**Finding a crystal with a set change in volume per atom among sulfur-doped crystals**

Which of 11 sulfur-doped crystals reaches a change in volume per atom of 7.0 %? A deviation of up to 0.3 % is accepted. The candidates are calculated one after the other, using SevenNet-l3i5+D3(BJ) in SevenNet.

The distance to the site's neighbours of each candidate is known from earlier calculations. The values are listed below.

| candidate | crystal structure | defect | mean distance to neighbours (Å) |
|---|---|---|---|
| Al2GaF9 | Cmmm | S-doped, cell of 24 atoms | 2.23 |
| Ca2H2BrCl | P4mm | S-doped, cell of 24 atoms | 2.81 |
| HgSe | P3_221 | S-doped, cell of 24 atoms | 2.45 |
| Ga5InN6 | R3 | S-doped, cell of 24 atoms | 2.31 |
| NaAgBr2 | R-3m | S-doped, cell of 28 atoms | 2.68 |
| MgVO3 | Cmcm | S-doped, cell of 40 atoms | 2.03 |
| TiPI | P3m1 | S-doped, cell of 27 atoms | 2.41 |
| NaBiF4 | R-3m | S-doped, cell of 24 atoms | 2.67 |
| BaIF | P4/nmm | S-doped, cell of 24 atoms | 3.92 |
| LiHF2 | R-3m | S-doped, cell of 32 atoms | 1.35 |
| MgScGaSnN4 | Pm | S-doped, cell of 32 atoms | 2.42 |

Earlier results cover sulfur-doped crystals. Within this group, the change in volume per atom is mostly smaller when the distance to the site's neighbours is larger. This trend guides the next choice.

The first calculation is for S-doped NaBiF4. The result is 5.5 %. The last result is too low. A crystal with a smaller distance to the site's neighbours is next. This is S-doped TiPI, with a distance to the site's neighbours of 2.41 Å. It gives -0.8 %. The result for S-doped TiPI moved away from the target. This goes against the rule of thumb. The distance to the site's neighbours is not all that counts. Since the value is too low, S-doped LiHF2 follows. Its distance to the site's neighbours of 1.35 Å is smaller. The calculation gives 6.8 %. S-doped LiHF2 meets the target with 6.8 %. The search took three runs.